At what biaxial strain in the (11-20) plane does the volume per atom of TiZnO3 (R-3) reach 10.527 Å³, within 0.030 Å³? Calculations with rigid-ion Morse in LAMMPS answer this. Only a limited set of settings is available. It consists of -2.4, -1.2, 0, +1.2 and +2.4 %.

At 0 %, the first run gives 10.357 Å³. Our value is too low. Because stretching a crystal usually gives it more volume, the search moves toward +1.2 %. That run gives 10.529 Å³. This is within the tolerance. The search ends. Between the runs, an interpolation puts exactly 10.527 Å³ at about +1.19 %.